We search for the thickness of a film with (11-20) faces that brings the band gap of KBrO3 (R3m) to 4.30 eV within 0.01 eV, using PBE in the unnamed code. The setup permits calculations at 9.1, 12.1, 15.1 and 18.1 Å and at no other settings.

Starting at 18.1 Å, the result is 4.12 eV.

The first run takes the outermost setting and undershoots the target. With settings available on one side only, 15.1 Å comes next and produces 4.17 eV.

Progress is in the right direction but insufficient, so we push on to 12.1 Å. This gives 4.30 eV.

This lies within the tolerance around the target of 4.30 eV, so the search stops after three runs.